### Search for the biaxial strain in the (001) plane that gives GaRu (CsCl type) a target in-plane stress

At which biaxial strain in the (001) plane does the in-plane stress of GaRu (CsCl type) come to 3.993 GPa, within 0.500 GPa? Calculations with SCAN, run in VASP, are used to answer this. Calculations are possible at -1.5, -0.75, +0.75 and +1.5 % and at no other setting.

First, -0.75 % is tried, giving -2.580 GPa.

The value so far is too low. Since more stretching needs more tensile stress, +1.5 % was run next. It gave 5.080 GPa.

The results at -0.75 % and +1.5 % bracket the target. At +0.75 %, in between, 2.746 GPa is obtained.

The search ends without a match. Between +0.75 % and +1.5 %, which are adjacent settings, the target of 3.993 GPa is crossed, but neither result is within the tolerance. Closest: +1.5 %, giving 5.080 GPa. By linear interpolation, the target would be reached at about +1.15 %.